We look for a crystal with a longitudinal speed of sound of 5.1 km/s, within 0.1 km/s, among 11 crystals that contain selenium, calculating one candidate after another with PET-OMAD-S in UPET.

For each candidate, the mean nearest-neighbour distance has already been calculated. Those values are as follows.

| candidate | mean nearest-neighbour distance (Å) |
|---|---|
| LiIn3As2Se2 (P-4m2) | 2.59 |
| GeSn3Se2S6 (C2/m) | 2.52 |
| CdPb3Se4 (Pm-3m) | 3.00 |
| Na2HgSnSe3S (Cm) | 2.61 |
| MgPb3Se4 (Pm-3m) | 2.99 |
| Mg4Te2SeS (I4/mmm) | 2.66 |
| Cd4Se3S (P-4m2) | 2.60 |
| Mg3Zn2HgSe2S4 (Cm) | 2.42 |
| Li2Se (antifluorite) | 2.58 |
| IrAsSe (P2_13) | 2.46 |
| InCuSe2 (I-42d) | 2.45 |

Previous results for crystals that contain selenium suggest a useful rule: where the mean nearest-neighbour distance is larger, the longitudinal speed of sound is mostly lower. The search makes use of this.

Beginning with Mg4Te2SeS, we obtain a longitudinal speed of sound of 4.8 km/s. Since the value is below the target, a crystal with a smaller mean nearest-neighbour distance comes next. Li2Se, whose mean nearest-neighbour distance is 2.58 Å, yields 4.7 km/s. The result for Li2Se moved away from the target, against the rule of thumb, so the mean nearest-neighbour distance is not all that counts. The search goes on. To bring the value up, the next choice has a smaller mean nearest-neighbour distance: IrAsSe, at 2.46 Å, giving 5.1 km/s. This crystal is the one the search set out to find.